### Tuning the mean nearest-neighbour distance of HfN (rock salt) through the biaxial strain in the (001) plane

Which biaxial strain in the (001) plane brings the mean nearest-neighbour distance of HfN (rock salt) to 2.2480 Å, give or take 0.0010 Å? Runs with PBE in CP2K settle it. The available runs cover 0, +0.75, +1.5 and +2.25 % and nothing in between.

Starting from 0 %, the calculation gives 2.2609 Å.

An extreme setting was tried first, and the result was too high. The settings on the far side of it do not exist, so the search turns to +1.5 %. This run gives 2.2478 Å.

This lies close enough to the target to end the search.

By interpolation between the runs, the setting for exactly 2.2480 Å is roughly +1.477 %.